So for Mg3Zn2O5 (R-3m), we're looking for the pressure where the lattice parameter a comes out at 2.9823 Å, within 0.0020 Å. The runs are PET-MAD-S 1.6, done in UPET. The choices are 0, 2, 4 and 8 GPa. Those are the only settings we can run.

Let's begin at 0 GPa. We get 2.9934 Å. The last value was too high. We know pressure usually shortens the lattice parameters. That tells us the side to search. 2 GPa is next, and it gives 2.9820 Å. Close enough to 2.9823 Å. We can stop. Between the runs, an interpolation puts exactly 2.9823 Å near 1.95 GPa.